Sought here is the pressure that gives SiC (P6_3mc) a density of 3.20 g/cm³ within 0.01 g/cm³. The values come from PBE in VASP 6.6.1. Sampling is restricted to 0, 2, 4 and 6 GPa, with nothing in between.

With 0 GPa as the starting point, the value is 3.17 g/cm³. It is known that pressure raises the density. With the current value too low, that points to 4 GPa, and the run there gives 3.23 g/cm³.

From the last two results, a straight line suggests roughly 2.0 GPa. The nearest choice is 2 GPa, which gives 3.20 g/cm³. The target of 3.20 g/cm³ is met within the tolerance, and the search is complete after three runs.

For reference, every run from the steps above is collected here, in order.

| pressure (GPa) | density (g/cm³) |
|---|---|
| 0 | 3.17 |
| 4 | 3.23 |
| 2 | 3.20 |